The goal is a volume per atom of 13.03 Å³ for ZrTaCo4Si4 (Cmmm), give or take 0.03 Å³. The question is what biaxial strain in the (001) plane gets there. We use MS-B86bl calculations in VASP 6.6.1 to find out. Runs were possible at a fixed set of settings only. These were -1.6, -0.8, 0, +0.8 and +1.6 %.

At 0 %, the calculation gives 12.86 Å³.

The search tries +0.8 % next and gets 13.01 Å³. The reason for this choice is simple. The value was too low, and stretching a crystal usually gives it more volume. The target is reached, and the search ends after two runs.